The question was at which thickness of a hydrogen-capped film with (10-10) faces the band gap of SiC (wurtzite) would reach 3.602 eV, within 0.040 eV, and we answered it with HSE06@PBE calculations in GPAW. Before any of this, the crystal structures had been relaxed with PBE. Only the settings 5.4, 8, 10.7 and 13.4 Å are admissible for the calculations.

To begin with we ran at 5.4 Å, and the result was 4.469 eV. That first run, at the outermost setting, gave a value that was too high. Nothing lay past it, so we went the other way to 10.7 Å, and the result was 3.743 eV.

We were moving the right way without getting there yet, so we pushed on to 13.4 Å and got 3.603 eV. That was within the tolerance, so we stopped there.